# Setting the density of Sn2SeS (Pmn2_1) by varying the pressure

Which pressure gives Sn2SeS (Pmn2_1) a density of 6.15 g/cm³, allowing 0.04 g/cm³? The answer comes from calculations with r2SCAN+rVV10, run in the unnamed code. Runs can only be done at 0, 2, 4 and 6 GPa. Nothing in between is available.

The first run, at 0 GPa, gives 5.56 g/cm³. We know that pressure raises the density. With the value so far too low, the next setting to try is 2 GPa. It gives 5.89 g/cm³.

A straight line through the two latest runs crosses the target at about 3.6 GPa. The run at 4 GPa, nearest to this, gives 6.13 g/cm³. That is close enough to the target of 6.15 g/cm³, so the search stops here after three runs.

Each run described in this section is given in the table, ordered by when it was made.

| pressure (GPa) | density (g/cm³) |
|---|---|
| 0 | 5.56 |
| 2 | 5.89 |
| 4 | 6.13 |